**Search among point defects in crystals that contain aluminium for a target maximum gap near the Fermi level**

Among 9 point defects in crystals that contain aluminium, the one with a maximum gap near the Fermi level of 0.8 eV, within 0.1 eV, is sought. The maximum gap near the Fermi level is calculated with PBE in ABINIT for one candidate at a time.

For each candidate, the change in volume per atom obtained in earlier calculations is shown below.

<table>
<tr><th>candidate</th><th>crystal structure</th><th>defect</th><th>change in volume (%)</th></tr>
<tr><td>Ga3AlN4</td><td>Pm</td><td>25% C</td><td>3.5</td></tr>
<tr><td>Al2GaInP4</td><td>P-4m2</td><td>6.25% Bi</td><td>2.9</td></tr>
<tr><td>ScAlGaN3</td><td>P3m1</td><td>16.7% S</td><td>11.1</td></tr>
<tr><td>AlGa3As2P2</td><td>Pm</td><td>16.7% Si, +1.6% biaxial strain in the (001) plane</td><td>-1.0</td></tr>
<tr><td>Al2O3</td><td>R-3c</td><td>Zr-doped, cell of 40 atoms</td><td>3.4</td></tr>
<tr><td>Al5GaN6</td><td>Cm</td><td>16.7% C</td><td>2.6</td></tr>
<tr><td>AlB2SbP2</td><td>P3m1</td><td>Si-doped, cell of 24 atoms</td><td>-3.5</td></tr>
<tr><td>MgAlGaO4</td><td>R3m</td><td>25% N</td><td>3.4</td></tr>
<tr><td>AlInP2</td><td>P3m1</td><td>Pb-doped, cell of 36 atoms</td><td>2.4</td></tr>
</table>

Earlier results for point defects in crystals that contain aluminium show that those with a larger change in volume per atom mostly have a larger maximum gap near the Fermi level. This is used to guide the choice of candidates.

1. The first candidate is Al5GaN6 with 16.7% C, for which a maximum gap near the Fermi level of 2.4 eV is obtained.
2. This result is above the target, so a crystal with a smaller change in volume per atom is taken next: AlGa3As2P2 with 16.7% Si, whose change in volume per atom is -1.0 %. It gives 0.8 eV.

With this result inside the tolerance, the crystal is identified as the one sought, after two runs.